# Pressure as a control on the density of Ta4PtSnC4 (P3m1)

We sought the pressure at which the density of Ta4PtSnC4 (P3m1) reached 11.673 g/cm³ to within 0.010 g/cm³, using PBEsol calculations in VASP. Only the settings 0, 1.5, 3 and 4.5 GPa were accessible to the calculations.

The search began at 4.5 GPa, with a result of 11.857 g/cm³. The result so far was too high. It is known that pressure raises the density, so 3 GPa was chosen next and gave 11.765 g/cm³. A linear estimate from the last two runs put the target near 1.5 GPa, so we ran at 1.5 GPa, the closest setting available. It gave 11.671 g/cm³. That result lay close enough to the target of 11.673 g/cm³, so no further runs were made.